The aim of this search is to identify, among 12 crystals that contain oxygen, one whose formation energy equals -0.67 eV/atom to within 0.09 eV/atom. Each candidate was calculated individually with CP2K at the LDA level.

For all candidates, the mean atomic mass is available beforehand, as listed below.

| candidate | structure | mean atomic mass (u) |
|---|---|---|
| Mg2GeSnO4 | Cm | 38 |
| Sc2GaBiO6 | Cm | 46 |
| Mg2SiO4 | spinel | 20 |
| GaInO3 | R3c | 47 |
| Mg2SO | I-42d | 24 |
| Mg2Sn3O8 | C2/m | 41 |
| Mg2TiGeO6 | R3 | 27 |
| CuBiO2 | Pma2 | 76 |
| VInPb2O6 | Pmm2 | 68 |
| Zr2SiGeO8 | Imm2 | 34 |
| CuO | rock salt | 40 |
| Ga2O3 | C2/m | 37 |

Previous results for crystals that contain oxygen show a general tendency for the formation energy to be higher when the mean atomic mass is higher, and candidates were chosen with this in mind.

The calculation for Mg2SiO4, the first candidate, gives -2.98 eV/atom. Since the result is too low, a candidate with a higher mean atomic mass was selected, namely CuBiO2 (76 u), which gives -0.72 eV/atom. Its value matches the target of -0.67 eV/atom within the tolerance, so this is the crystal being looked for.